This section follows a search through 11 crystals that contain germanium for a minimum direct gap of 2.1 eV, with a tolerance of 0.3 eV, where each candidate was calculated in turn with G0W0@PBE in VASP. The crystal structures used here had been relaxed beforehand with PBE. The following table gives the known mean atomic mass of each candidate.

```json
[
  {"candidate": "SiGeO4", "structure": "P-42_1m", "mean atomic mass (u)": 27.45},
  {"candidate": "Si5Ge", "structure": "P3m1", "mean atomic mass (u)": 35.51},
  {"candidate": "TiGeO4", "structure": "Pmmm", "mean atomic mass (u)": 30.75},
  {"candidate": "Mg2TiGeO6", "structure": "R3", "mean atomic mass (u)": 26.51},
  {"candidate": "ZrPtGe", "structure": "half-Heusler", "mean atomic mass (u)": 119.64},
  {"candidate": "ZrSi2GeO8", "structure": "Pm", "mean atomic mass (u)": 29.00},
  {"candidate": "SiGeO4", "structure": "I-4", "mean atomic mass (u)": 27.45},
  {"candidate": "SiGeO4", "structure": "P6_3", "mean atomic mass (u)": 27.45},
  {"candidate": "Si6GeSn", "structure": "R3m", "mean atomic mass (u)": 44.98},
  {"candidate": "Li2GeTeO6", "structure": "R3", "mean atomic mass (u)": 31.01},
  {"candidate": "Si7Ge", "structure": "I-42m", "mean atomic mass (u)": 33.65}
]
```

Earlier results for crystals that contain germanium show that those with a higher mean atomic mass mostly have a smaller minimum direct gap, and this guided the choice of candidates.

The first calculation, for ZrSi2GeO8, gives a minimum direct gap of 3.4 eV. The value is too high, which points to a crystal with a higher mean atomic mass, and Si6GeSn, whose mean atomic mass is 44.98 u, yields 0.6 eV. A straight line through the last two results puts the target at a mean atomic mass of about 36.42 u. Of the candidates left, Si5Ge comes nearest, at 35.51 u, and it gives 1.9 eV. This crystal meets the target within the tolerance and ends the search.